**Selection by formation energy within a set of crystals of space group Pnma**

This search covers 13 crystals of space group Pnma. The target is a formation energy of −2.605 eV/atom, within 0.080 eV/atom. PBE+U calculations in VASP are run for one candidate at a time.

The volume per atom of each candidate is known from earlier calculations. The values are listed below.

```
candidate  volume per atom (Å³)
Gd2AlGe3                   21.8
RbNa2MnO3                  16.0
EuAlCo                     19.7
GdAlAu2                    20.5
VWO5                       16.8
LiEuP                      21.1
GdNiGe                     18.4
NaNiF3                     11.8
NdEuMgP3                   23.6
RbNiPbO4                   17.7
ZnCoGeO4                   11.5
GdCrO3                     11.7
EuGaPd2                    20.2
```

Among crystals of space group Pnma, a larger volume per atom mostly goes with a higher formation energy. The search uses this rule to choose the next candidate.

We start with GdCrO3. The calculation gives −3.159 eV/atom. The target is higher than this result. A candidate with a larger volume per atom is therefore chosen. RbNa2MnO3, at 16.0 Å³, gives −1.718 eV/atom. Too high, so we move to a smaller volume per atom. The candidate is NaNiF3, at 11.8 Å³. The calculation yields −2.628 eV/atom. This is the crystal that was looked for. No further candidates need to be checked.